**The pressure required for a set effective electron mass in NaS (P6_3/mmc)**

The task is to determine the pressure that brings the effective electron mass of NaS (P6_3/mmc) to 0.595 mₑ, allowing a deviation of 0.004 mₑ. Each run is an r2SCAN calculation in Quantum ESPRESSO. All structures had been relaxed with PBE before these calculations were made. Consider only 0, 2, 4 and 6 GPa, since runs at any other setting are not possible here.

The first run, at 0 GPa, gives 0.509 mₑ. The first value is too low, and it was obtained at an end of the range. Only one direction is left. Setting 2 GPa gives 0.540 mₑ. From the last two runs, a linear estimate gives 5.5 GPa. The run at the nearest setting, 6 GPa, yields 0.595 mₑ. This lies within the tolerance, and the search ends.

For reference, every run is collected in the following table, in order of execution.

| pressure (GPa) | electron mass (mₑ) |
|---|---|
| 0 | 0.509 |
| 2 | 0.540 |
| 6 | 0.595 |